We search for the share of Si replaced by As that brings the lattice parameter b of Si5Ge (C2/m) to 3.8739 Å within 0.0020 Å, using PBEsol in GPAW. The available runs cover 0, 3.33, 5 and 10 % and no settings in between.

We start at 10 % and obtain 3.9025 Å. The search opens at the extreme end of the range, and the result there is too high. That leaves settings on one side only. We run 5 % next and obtain 3.9009 Å. We need to go further in the same direction and run 3.33 %, which returns 3.8730 Å. This is close enough to 3.8739 Å to meet the tolerance, so no further runs follow. Interpolating between the runs, exactly 3.8739 Å would occur at about 3.38 %.